## Lattice thermal conductivity at 300 K of SiO2 (rutile) as a function of strain along [100] under uniaxial stress

Calculations with PET-OMAD-S+D3(BJ), carried out in UPET, are used to find the strain along [100] under uniaxial stress that brings the lattice thermal conductivity at 300 K of SiO2 (rutile) to 101.8 W/(m K), within 0.4 W/(m K). Of all possible settings, only -3, -2, -1 and 0 % are covered by calculations.

The search begins at 0 %, with a result of 93.2 W/(m K).

Too low a value at the very first setting, which lies at one end of the range, leaves settings on one side only. Of these, -2 % is tried next and gives 100.1 W/(m K).

The direction was right but the step too small. At -3 %, further on, the result is 101.6 W/(m K).

With that, the result lies within the tolerance, and the search stops after three runs.